## A target maximum zone-centre phonon frequency without LO shift and where to find it among crystals of space group I4mm

The task is to find, among 12 crystals of space group I4mm, one with a maximum zone-centre phonon frequency without LO shift of 863.73 cm⁻¹ (within 20.00 cm⁻¹). Candidates are calculated one by one using PBEsol in VASP.

Here is the mean nearest-neighbour distance of each candidate, from earlier calculations.

```
candidate,mean nearest-neighbour distance (Å)
LaGa3Rh,2.599
ZrHf2C2N,2.273
SrGa3Pt,2.651
LaAlPbO4,2.091
SrLaAlO4,2.076
ZrHfN2O,2.018
SrLaGaO4,2.104
BaLaAlO4,2.123
Hg2IF,2.372
HfTiGe2O6,1.955
ScAlGaN3,2.030
TaSbO5,1.902
```

Among crystals of space group I4mm, a larger mean nearest-neighbour distance has mostly gone with a lower maximum zone-centre phonon frequency without LO shift in earlier results. That guides the choice here.

1. We start with Hg2IF and get 392.30 cm⁻¹.
2. The value falls short, so we pick TaSbO5, with a smaller mean nearest-neighbour distance of 1.902 Å. Its result is 1007.00 cm⁻¹.
3. By a linear estimate, the target needs a mean nearest-neighbour distance of about 2.012 Å. Among the remaining crystals, ZrHfN2O is closest at 2.018 Å. Its result is 785.03 cm⁻¹.
4. The linear estimate is a mean nearest-neighbour distance of about 1.977 Å. HfTiGe2O6, whose mean nearest-neighbour distance is 1.955 Å, comes nearest and gives 850.75 cm⁻¹.

That matches 863.73 cm⁻¹ within the tolerance, so this is our crystal.